# Identifying a crystal of specified substitution energy among point defects in crystals that contain manganese

The question addressed is which of 12 point defects in crystals that contain manganese reaches a substitution energy of 0.83 eV, within 0.06 eV. The substitution energy is obtained candidate by candidate from PET-OMat-S calculations in UPET.

For each candidate, the change in volume per atom is available from earlier calculations. The values are as follows.

```
candidate	crystal structure	defect	change in volume (%)
MnNi9Pt2	Cmmm	Co-doped, cell of 24 atoms	-1.76
Na2Mn2AsP	P4mm	Sb-doped, cell of 24 atoms	5.23
MnGa4	Im-3m	Zn-doped, cell of 30 atoms	-0.18
MgMn	CsCl type	Cu-doped, cell of 32 atoms	-0.70
MnAlFeAu	F-43m	Co-doped, cell of 32 atoms	-2.43
MgMnTeSe	Cm	Bi-doped, cell of 32 atoms	2.70
MnTe	NiAs type	Zn-doped, −3% biaxial strain in the (0001) plane, cell of 36 atoms	0.58
Mn3PdTe4	C2/m	Ni-doped, cell of 32 atoms	-1.38
Mn3Al10	P6_3/mmc	Fe-doped, cell of 26 atoms	-0.45
MnNi3	Cu3Au type	Ti-doped, cell of 32 atoms	0.54
MnGa2Se4	I-4	Al-doped, cell of 35 atoms	-0.56
CaMnBiAs	I4/mmm	Fe-doped, +3% biaxial strain in the (001) plane, cell of 40 atoms	-0.22
```

Since earlier results for point defects in crystals that contain manganese show a higher substitution energy mostly where the change in volume per atom is larger, the candidates are chosen with this in view.

Starting with Cu-doped MgMn, one obtains a substitution energy of -0.55 eV. Since the result is too low, the search moves to a larger change in volume per atom. The candidate Bi-doped MgMnTeSe, whose change in volume per atom is 2.70 %, gives 0.58 eV. This is too low, so a crystal with a larger change in volume per atom is taken next. The choice is Sb-doped Na2Mn2AsP, with a change in volume per atom of 5.23 %, and it gives 1.31 eV. No untried candidate has a change in volume per atom between 2.70 % and 5.23 %, which is the range indicated by the results so far and by the rule guiding the search. The search is therefore closed after three runs. The closest result was 0.58 eV, for Bi-doped MgMnTeSe.